**Tuning the mean nearest-neighbour distance of Si2GeSn3N8 (Pm) through the share of Sn replaced by Zr**

The aim is to find the share of Sn replaced by Zr at which the mean nearest-neighbour distance of Si2GeSn3N8 (Pm) reaches 1.831 Å, within 0.001 Å. Calculations with MACE-MPA-0+D3(BJ) in MACE are used to answer this. Only the settings 0, 33.3, 66.7 and 100 % were available for the runs.

A first calculation at 33.3 % returns 1.839 Å.

The value is above the target. Since one run alone does not indicate the direction, a second calculation follows at 0 %, yielding 1.831 Å.

The value is close enough to the target, and the search ends after two runs.